### Selection among crystals of space group I4/mmm that contain copper by density of states near the Fermi level

A crystal with a density of states near the Fermi level of 1.073 states/eV per atom within 0.030 states/eV per atom is sought among 8 crystals of space group I4/mmm that contain copper. The calculations, performed one candidate at a time, employ PBEsol in Quantum ESPRESSO. Prior to these calculations, all structures had been relaxed using PBE.

The candidates and their known mean atomic mass are listed as follows.

| candidate | mean atomic mass (u) |
|---|---|
| Cu2Rh | 76.67 |
| TlCu2S2 | 79.12 |
| NiCu3 | 62.33 |
| CoCu2 | 62.01 |
| AlCu2Pt2 | 108.85 |
| In5Cu2 | 100.17 |
| AlCo2Cu2 | 54.39 |
| Cu2Pt | 107.39 |

Within crystals of space group I4/mmm that contain copper, a higher mean atomic mass has mostly been found together with a lower density of states near the Fermi level in previous results, and this observation informs which candidate is examined next. The initial candidate, In5Cu2, returns a density of states near the Fermi level of 0.448 states/eV per atom. This result is too low, so a crystal with a lower mean atomic mass is chosen next: CoCu2, with a mean atomic mass of 62.01 u. It gives 0.838 states/eV per atom. The result being too low, the search proceeds to AlCo2Cu2, whose mean atomic mass of 54.39 u is lower. It returns 1.082 states/eV per atom. Its result meets the target of 1.073 states/eV per atom, so this is the crystal that was looked for.